## Which pressure gives GaSb (zinc blende) the mean nearest-neighbour distance we want?

Using CHGNet 0.3.0+D3(BJ) in the chgnet package, I look for the pressure at which the mean nearest-neighbour distance of GaSb (zinc blende) equals 2.639 Å, within 0.002 Å. I can only run the calculations at 0, 0.5, 1 and 2 GPa, so the answer must be picked from these settings.

My first run, at 0.5 GPa, gives 2.628 Å. The current result is too low. I use the fact that pressure usually brings the atoms closer together to choose the side, and run 0 GPa. The result is 2.639 Å. Close enough: the search finishes here, after two runs in total.